The aim of this part of the work was to locate the biaxial strain in the (001) plane for which the volume per atom of TiCu (P4/nmm) equals 13.95 Å³ within a tolerance of 0.02 Å³. The calculations were carried out with PBEsol in the unnamed plane-wave code. Since runs are possible only at 0, +1, +2 and +3 %, the answer is restricted to these values.

At +2 %, the initial run gives 14.08 Å³. It is known that stretching a crystal usually gives it more volume. As the current result was too high, this pointed to 0 % as the next setting, and the run there gave 13.82 Å³. The straight line defined by the last two results crosses the target at approximately +1.0 %, so the next run was made at +1 %, the nearest available setting. It yields 13.94 Å³. The result is thus within the tolerance, and the search concluded after three runs in total.